Searching films with (11-20) faces for a chosen ionisation energy

The goal here is to find, among 11 films with (11-20) faces, a crystal with an ionisation energy of 4.84 eV, within 0.08 eV. Each candidate is calculated separately with r2SCAN in the unnamed plane-wave code. For the structure relaxation, PBEsol was used, which is not the method behind the values shown here. From earlier calculations, the candidates have the following values of band gap.

```
candidate,crystal structure,film,band gap (eV)
Si4GeC(11-20),P3m1,3.6 Å,0.735
GaIn3N4(11-20),R3m,8.6 Å,0.685
YAlO3(11-20),R-3c,10.5 Å,4.771
ScGaO3(11-20),R3c,5.2 Å,3.505
Ga5AsP4(11-20),R3m,5.8 Å,0.555
MgZnO2(11-20),P3m1,4.9 Å,2.598
In2AsN(11-20),R3m,3.9 Å,1.624
Mn2TeSe(11-20),R3m,8.5 Å,0.383
HfSiC2(11-20),–,"10 Å, Hf at the surface",1.027
AlB2AsP2(11-20),P3m1,6.7 Å,0.517
MgZn2CdS4(11-20),P3m1,9.8 Å,2.838
```

The choice of candidate is guided by earlier results for films with (11-20) faces, in which a larger band gap mostly came with a higher ionisation energy. The first candidate is ScGaO3(11-20), with an ionisation energy of 6.85 eV. That is too high. Moving to a smaller band gap, we take Mn2TeSe(11-20), whose band gap is 0.383 eV. Its result is 4.80 eV. Since this is close enough to 4.84 eV, we have found the crystal and stop here after two runs.